For WMoS4 (single layer), which strain along a shortest lattice vector under uniaxial stress gives an ionisation energy of 5.720 eV within 0.004 eV? Calculations with AM05 in Quantum ESPRESSO decide. Before these calculations, the structures had been relaxed with PBEsol. Only the settings -2, -1, 0, +1 and +2 % are available for calculation.

First run, at -1 %: 5.732 eV. Above the target, with no direction known from a single run. Run 2, at 0 %: 5.753 eV.

Estimate (straight line, last two runs): -1.6 %. Available setting closest to it: -2 %, with 5.711 eV. No setting meets the target. The neighbouring settings -2 % and -1 % give results on either side of 5.720 eV, but neither lies within the tolerance. The closer is -2 %, with 5.711 eV. Linear interpolation between the two results reaches the target at about -1.6 %.